The aim is to find, among 11 crystals that contain oxygen, a crystal whose band gap equals 1.3 eV to within 0.2 eV. Candidates are evaluated successively by PBE+D3(BJ) calculations with GPAW. The crystal structures entering these calculations had been optimized with PBE. The table below lists the previously known mean atomic mass of each candidate.

\begin{tabular}{lrr}
\hline
candidate & structure & mean atomic mass (u) \\
\hline
SnO2 & rutile & 50.24 \\
Si5P6O25 & R-3 & 20.17 \\
Li6BrClO2 & P4/mmm & 18.90 \\
GaInO3 & Pna2\_1 & 46.51 \\
CsRbCl2O6 & R3m & 38.53 \\
GaInBi2O6 & R3 & 69.85 \\
Al3GaO6 & R3 & 24.67 \\
LuAlGa2O6 & Cm & 43.74 \\
Cu2O & Pn-3m & 47.70 \\
CdSi2SnO7 & C2 & 36.30 \\
Sn2CO6 & C222 & 38.38 \\
\hline
\end{tabular}

The choice of the next candidate is informed by earlier results for crystals that contain oxygen, in which the band gap tends to be smaller where the mean atomic mass is higher.

The search starts with Si5P6O25, which gives 5.6 eV. With the result too high, Cu2O is selected for its higher mean atomic mass (47.70 u). Its calculated value is 0.5 eV. Drawing a straight line through the last two points, the target corresponds to a mean atomic mass near 43.38 u. Of those left, LuAlGa2O6 is closest at 43.74 u, and its result is 2.5 eV. From a straight line through the last two results, a mean atomic mass of about 46.12 u is expected to meet the target. The remaining candidate nearest to this is GaInO3, at 46.51 u, giving 1.4 eV. This crystal is therefore the one sought, and the search ends after four runs.